SrTe (rock salt): volume per atom controlled by strain along [001] under uniaxial stress

Target: a volume per atom of 37.24 Å³ ± 0.04 Å³ for SrTe (rock salt). Setting varied: strain along [001] under uniaxial stress. Method: PW91, run in GPAW 26.7.0. The accessible settings are limited to -3, -2, -1 and 0 %.

A first run at −3 % yields 36.97 Å³. −2 % is chosen next, because the value is too low and stretching a crystal usually gives it more volume. It gives 37.25 Å³. The run at −2 % gives 37.25 Å³ and meets the target. In all, two runs were needed. Interpolation between the runs puts exactly 37.24 Å³ at about −2.04 %.